Search over the pressure for a target lattice parameter a of Al2GaInSbAs3 (P2_1)

The aim of this part was to find the pressure at which the lattice parameter a of Al2GaInSbAs3 (P2_1) reached 5.8795 Å, within 0.0090 Å. To answer this, calculations were run with PET-MAD-S 1.6 in UPET. We were able to run the calculations at 0, 1.5, 3, 4.5 and 6 GPa and at no other settings.

The first setting tried was 0 GPa, and the result was 5.9039 Å. At this point the value was too high. From physics, pressure usually shortens the lattice parameters. Following this, 1.5 GPa was run next and gave 5.8568 Å. Although the target of 5.8795 Å fell between the results of 0 GPa and 1.5 GPa, neither of these neighbouring settings came within the tolerance, so the search found no setting. The nearest result was 5.8568 Å, obtained with 1.5 GPa. Linear interpolation placed the target at roughly 0.8 GPa.